At which pressure does the lattice parameter b of In4Te2SeS (Fmm2) come to 11.1365 Å, within 0.0300 Å? This was determined from PET-OMAD-S calculations in UPET. It should be kept in mind that calculations are possible at 0, 1, 2 and 4 GPa and at no other settings.

The first run, at 0 GPa, gives 11.4527 Å. The value so far is too high. Since pressure usually shortens the lattice parameters, the next run uses 2 GPa, which gives 11.1178 Å. That lies within the tolerance, and no further runs were needed.